Which of 9 crystals of space group R-3m that contain selenium has an elastic constant C33 of 59 GPa, within 4 GPa? To answer this, the elastic constant C33 of one candidate after another is calculated with PBEsol in VASP 6.6.1. The table below gives the volume per atom of each candidate, taken from earlier calculations.

```
candidate   volume per atom (Å³)
CsLaSe2                   34.946
AlCuSe2                   21.701
SnPb4Se3S2                26.887
NaSbSe2                   25.306
NaAsSe2                   22.652
CdSnSe2                   24.396
LuTlSe2                   26.828
LiBiSe2                   23.410
MgBeSe2                   17.256
```

Earlier results for crystals of space group R-3m that contain selenium show that those with a larger volume per atom mostly have a lower elastic constant C33. This trend guides the choice of the next candidate. The first candidate is NaAsSe2, and its elastic constant C33 comes out as 66 GPa. The value is above the target. The next candidate therefore has a larger volume per atom: LiBiSe2, at 23.410 Å³, gives 61 GPa. This crystal is therefore the one that was looked for, and the search ends here.